A search among crystals of three elements for a given Young's modulus

The task is to find, among 11 crystals of three elements, a crystal with a Young's modulus of 199.0 GPa, within 7.0 GPa. Candidates are calculated one at a time with PET-OMat-S+D3(BJ) in UPET 0.3.1. Values of volume per atom for all candidates are available from previous calculations:

| candidate | structure | volume per atom (Å³) |
|---|---|---|
| BiSbS2 | P3m1 | 26.026 |
| Hf5GeN8 | R-3m | 12.668 |
| Al6GaP7 | I-4m2 | 20.248 |
| MgCdSe2 | R3m | 27.272 |
| Si5CN8 | I-4 | 8.907 |
| As2Se3S11 | P-1 | 22.424 |
| W4TeSe7 | Cm | 20.619 |
| GaInN2 | P3m1 | 13.607 |
| Mg3HgSe4 | P-43m | 26.714 |
| NbBiCl8 | C2/m | 28.421 |
| Ge2SnN4 | P2_1/m | 13.870 |

Earlier results for crystals of three elements show that a larger volume per atom mostly comes with a lower Young's modulus. This trend guides the choice of candidates.

1. Candidate 1 is Mg3HgSe4, and the result is 37.1 GPa.
2. With the result too low, the search turns to a smaller volume per atom. W4TeSe7, with 20.619 Å³, gives 86.6 GPa.
3. This is below the target, so the next candidate has a smaller volume per atom: Ge2SnN4, with a volume per atom of 13.870 Å³. It gives 161.9 GPa.
4. Linear estimation from the last two results places the target near a volume per atom of 10.545 Å³. The closest remaining candidate is Si5CN8, at 8.907 Å³, which gives 436.5 GPa.
5. A straight line through the last two results puts the target at a volume per atom of about 13.199 Å³. Of the remaining candidates, GaInN2 comes nearest (13.607 Å³) and gives 195.1 GPa.

This lies inside the tolerance, which identifies this crystal as the one sought.